# Searching crystals of three elements for a chosen band gap

Among 13 crystals of three elements, we search for one with a band gap of 2.97 eV, within 0.10 eV, calculating each candidate in turn with PBEsol in the unnamed plane-wave code. For each candidate, the table lists the mean atomic mass, which is known beforehand.

| candidate | mean atomic mass (u) |
|---|---|
| BaTiO3 (P4mm) | 47 |
| Hg3S2F2 (I2_13) | 101 |
| Ta2SeO (P4/mmm) | 114 |
| CsPbCl3 (Amm2) | 89 |
| In2Ge2O7 (C2/m) | 44 |
| YbAl2Ni (Cmcm) | 71 |
| LiAlO2 (R-3m) | 16 |
| SrCo2Ge2 (I4/mmm) | 70 |
| LaMoN3 (R3c) | 55 |
| YIr2Si2 (I4/mmm) | 106 |
| Mg2RuH6 (Fm-3m) | 17 |
| CdGa2Se4 (I-4) | 81 |
| SrSnS3 (cubic perovskite) | 61 |

The search draws on a trend in earlier results for crystals of three elements. Those with a higher mean atomic mass mostly show a smaller band gap.

For YIr2Si2, the first candidate, the calculation returns 0.00 eV. To raise the value, we try LaMoN3, with a mean atomic mass of 55 u, which is lower. It returns 1.07 eV. Too low. We turn to Mg2RuH6, whose mean atomic mass is lower at 17 u, and obtain 2.98 eV. The result meets the target of 2.97 eV, so this crystal is the answer.